We want to find, among 10 crystals of four elements, one whose formation energy is −2.25 eV/atom to within 0.08 eV/atom. Each candidate is calculated in turn with r2SCAN in VASP.

We already have the mean atomic mass for all candidates, and it is listed here.

```
candidate   structure  mean atomic mass (u)
CsHgIBr2       P4/mmm                 124.0
Ti4Ta3VC8        C2/m                  55.1
Mg6TeSeO12        R-3                  27.2
Al2GaSbAs2       P3m1                  65.9
Ni2PdRuGe4         Pm                  76.9
BeCdPb2As4      I-42m                 104.4
Sr2MgTeO6       Fm-3m                  42.3
Ga3In3As5P       Pmm2                  79.9
YSc2Al3N6        P2/m                  28.7
CsLaPb2O6      P4/mmm                  78.2
```

To pick candidates, we rely on what earlier results for crystals of four elements show: those with a higher mean atomic mass mostly also have a higher formation energy.

Starting with Ti4Ta3VC8, the formation energy is −0.91 eV/atom. Because the result is too high, we choose Mg6TeSeO12 next, whose mean atomic mass of 27.2 u is lower. Its value is −2.28 eV/atom. This crystal therefore fulfils the search, which ends after two runs.